Among 9 crystals of space group P4mm, a crystal is sought whose density is 5.05 g/cm³ ± 0.20 g/cm³. Candidates are calculated one by one with LAK in VASP 6.6.1. The mean atomic mass of each candidate, known beforehand, is given in the table.

| candidate | mean atomic mass (u) |
|---|---|
| TiPbSe3 | 98.4 |
| CoSbO3 | 45.7 |
| SrTiO3 | 36.7 |
| NbCr2MoN2 | 53.5 |
| Ru4AsP | 85.0 |
| PbTiO3 | 60.6 |
| WMoO6 | 47.0 |
| TiTaV2Ge2 | 79.3 |
| HfTaV2Ge2 | 101.1 |

Among crystals of space group P4mm, a higher mean atomic mass has in earlier results mostly gone with a higher density. The choice of candidates follows this rule.

Run 1: HfTaV2Ge2, 10.32 g/cm³. Since the value lies above the target, SrTiO3 is chosen for its lower mean atomic mass of 36.7 u. It yields 4.97 g/cm³. This crystal is the one sought, and the search ends after two runs.